This search looks for a density of 3.45 g/cm³, within 0.10 g/cm³, among 12 crystals of space group I-42d. Each candidate is calculated in turn with LDA in VASP 6.6.1.

For guidance, the known mean atomic mass of each candidate appears below.

| candidate | mean atomic mass (u) |
|---|---|
| MgGeAs2 | 61.69 |
| AgInTe2 | 119.47 |
| CuBiN2 | 75.13 |
| ZnSiP2 | 38.85 |
| BeSnAs2 | 69.39 |
| CuAsN2 | 41.62 |
| CuSbN2 | 53.33 |
| MgTiN2 | 25.05 |
| CuPN2 | 30.63 |
| HfSi2N4 | 41.53 |
| MgSiN2 | 20.10 |
| BeSiN2 | 16.28 |

Among crystals of space group I-42d, those with a higher mean atomic mass mostly have a higher density, according to earlier results. The search uses this trend. HfSi2N4 is calculated first. The result is 6.82 g/cm³. This exceeds the target. The next candidate has a lower mean atomic mass. We choose MgSiN2, with 20.10 u, which yields 3.21 g/cm³. By a linear estimate, the target corresponds to a mean atomic mass of about 21.52 u. MgTiN2, at 25.05 u, is the nearest remaining choice. It yields 3.44 g/cm³. It matches 3.45 g/cm³ within the tolerance. The search ends after three runs.